The question is which of 13 crystals of space group P3m1 comes within 0.03 mₑ of an effective hole mass of 0.69 mₑ. Calculations with RPBE in SIESTA check one candidate at a time. These calculations use structures relaxed earlier with PBE.

The band gap of each candidate is known from earlier calculations and appears below.

| candidate | band gap (eV) |
|---|---|
| Al2In4As3P3 | 0.6 |
| Cd2HgSeS2 | 0.5 |
| Al3InN4 | 1.5 |
| BeCdHgTe3 | 0.7 |
| Ga3InN4 | 0.7 |
| Mg2ZnCdS4 | 2.2 |
| ZnSiN2 | 0.7 |
| Al2Ga4As3P3 | 1.0 |
| Al2GaIn3N6 | 0.5 |
| Mg2Cd2HgSe5 | 0.6 |
| Al3Ga2BN6 | 3.0 |
| Y2Al3BN6 | 1.2 |
| Sc2Al3BN6 | 2.3 |

Among crystals of space group P3m1, earlier results show that a larger band gap mostly goes with a larger effective hole mass. This guides the choice.

1. The first calculation treats Ga3InN4 and yields 0.39 mₑ.
2. The value is too low. Next comes Al3InN4, with a larger band gap of 1.5 eV, and it gives 0.70 mₑ.

This is the crystal sought. The search takes two runs in all.